A crystal with a chosen density among crystals that contain oxygen

For 13 crystals that contain oxygen I look for a density of 3.87 g/cm³, allowing 0.10 g/cm³. The density is calculated in VASP with SCAN, one candidate after another.

I list the candidates with their mean atomic mass, which is known in advance.

```
candidate  structure  mean atomic mass (u)
NaNbO3          P4mm                    33
HfO2            Pbcn                    70
ScInO3        Pna2_1                    42
MgScNO        P4/mmm                    25
SrNb2PbO6     P4/mmm                    58
InCuO2      P6_3/mmc                    53
Mg4SiSnO8      F-43m                    27
Ta2NbMoO8        P-1                    57
GaCuO2          R-3m                    41
ScNbO4         P-4m2                    34
MgCdO2         P-4m2                    42
KLaZr2O6        Amm2                    46
Sn2SO5          C2/m                    44
```

The choice is guided by a trend seen earlier for crystals that contain oxygen. Where the mean atomic mass is higher, the density is mostly higher as well.

1. The first candidate is GaCuO2, and its density comes out as 6.28 g/cm³.
2. To bring the value down I take MgScNO, whose mean atomic mass of 25 u is lower. It yields 3.91 g/cm³.

This crystal meets the target of 3.87 g/cm³, so the search ends here.